# Finding the strain along [110] under uniaxial stress that gives ZrHfO4 (P-4m2) a chosen band gap

Which strain along [110] under uniaxial stress gives ZrHfO4 (P-4m2) a band gap of 4.126 eV, within 0.020 eV? To find out, we calculate the band gap with PBEsol in VASP 6.6.1 at several settings. The choice is restricted to 0, +1, +2 and +3 %, since these are the only settings at which a run can be made.

The first run, at 0 %, gives 4.224 eV.

Starting at an end of the range gave a value that was too high. That leaves a single direction to search in, and the next choice is +1 %. It yields 4.126 eV. The search is finished, since this value is close enough to 4.126 eV. It took two runs.